Target: density of states near the Fermi level of 1.717 states/eV per atom (tolerance 0.050 states/eV per atom). Candidates: 10 films that contain iridium. Method: PBE, GPAW, one candidate per run. Table: mean nearest-neighbour distance per candidate, from earlier calculations.

\begin{tabular}{lrrr}
\hline
candidate & crystal structure & film & mean nearest-neighbour distance (Å) \\
\hline
ZnRhIrGe(110) & F-43m & 8.6 Å & 2.56 \\
IrRu(11-20) & WC type & 5.5 Å & 2.57 \\
IrO2(100) & rutile & 11.4 Å & 1.97 \\
NiPd2IrGe2(001) & P-4m2 & 6.4 Å & 2.57 \\
LaIr2As2(110) & P4/nmm & 6.5 Å & 2.60 \\
PdIr(110) & P4/mmm & 5.8 Å & 2.68 \\
IrW(001) & Pmma & 9.7 Å & 2.71 \\
PtIr(111) & – & 9 Å, Ir at the surface & 2.73 \\
NiIrRu2Ge2(001) & P-4m2 & 6.2 Å & 2.62 \\
PtIrSiGe(010) & P2\_1/m & 7.3 Å & 2.40 \\
\hline
\end{tabular}

Earlier results for films that contain iridium show that those with a larger mean nearest-neighbour distance mostly have a higher density of states near the Fermi level. This guides the choice of candidates.

For NiIrRu2Ge2(001), the first candidate, the calculation gives 1.419 states/eV per atom.

The result falls short of the target. The next choice, PtIr(111), has a larger mean nearest-neighbour distance of 2.73 Å and gives 1.971 states/eV per atom.

A straight line through the last two results puts the target at a mean nearest-neighbour distance of about 2.68 Å. Of the candidates left, PdIr(110) comes nearest, at 2.68 Å, and it gives 1.702 states/eV per atom.

With 1.702 states/eV per atom, PdIr(110) meets the target of 1.717 states/eV per atom after three runs.